Our question concerns SiC (zinc blende): what pressure brings its volume per atom to 9.77 Å³, give or take 0.02 Å³? To find out, we run LDA calculations in CP2K. The calculations in this exercise can only be run at the following settings: 0, 2.5, 5, 7.5 and 10 GPa.

As a starting point we take 0 GPa, and the result is 10.07 Å³.

Our current result is too high, and we know that pressure lowers the volume per atom. This tells us which side of the range to search, and the next run, with 2.5 GPa, gives 9.97 Å³.

A straight line through the last two runs reaches the target at about 7.5 GPa. The nearest available setting is 7.5 GPa, and it gives 9.77 Å³.

This is close enough to 9.77 Å³, so the answer is 7.5 GPa, where we obtain 9.77 Å³. The search took three runs.